Tuning the work function of TaSi2 (P6_422) by thickness of a film with (0001) faces

Goal: find the thickness of a film with (0001) faces at which the work function of TaSi2 (P6_422) reaches 4.253 eV, within 0.004 eV. Calculated with PBEsol in VASP 6.6.1. Settings are limited to 4.4, 6.6, 8.7 and 10.9 Å. Other values cannot be run.

Started at 4.4 Å. Result: 4.420 eV. Too high at the first run, which sat at the edge of the settings. So we can only go one way. The next run uses 6.6 Å. Result: 4.285 eV.

Step helped, but too small. Continued to 10.9 Å. Value: 4.252 eV. That is within the tolerance. We stop here.